### Screening films with (010) faces for a target ionisation energy

Which of 10 films with (010) faces has an ionisation energy of 5.4 eV, within 0.1 eV? We calculated the ionisation energy with HSE06@PBE in GPAW 26.7.0, one candidate at a time. The crystal structures had previously been relaxed with PBEsol.

Values of the band gap from earlier calculations are collected for all candidates in the following table.

| candidate | crystal structure | film | band gap (eV) |
|---|---|---|---|
| Ga4SbAsP2(010) | Cm | 10.0 Å | 1.30 |
| K3Se2Cl3O7(010) | – | 8 Å, Se at the surface | 3.53 |
| Ga5As3P2(010) | Cm | 7.9 Å | 1.69 |
| Ga5AsP4(010) | Cm | 7.8 Å | 1.87 |
| Ga4TeSe5(010) | – | 12 Å, Te at the surface | 1.91 |
| Na2Zn2S3(010) | P2_1/c | 10.6 Å | 3.46 |
| CaPbF4(010) | P2_1/m | 5.6 Å | 5.99 |
| HfSiO4(010) | Cmmm | 9.8 Å | 3.01 |
| ZnBeTeS(010) | Cm | 9.7 Å | 2.85 |
| LiGaS2(010) | Pna2_1 | 7.9 Å | 4.03 |

Among films with (010) faces, a larger band gap has mostly been found together with a higher ionisation energy in earlier results, and the selection of candidates was guided accordingly. For LiGaS2(010), the first candidate, the calculation yields 7.1 eV. As the result exceeds the target, we turned to a crystal with a smaller band gap, namely Ga4SbAsP2(010) (1.30 eV), which yields 5.3 eV. Thus Ga4SbAsP2(010), with a result of 5.3 eV, fulfils the target of 5.4 eV.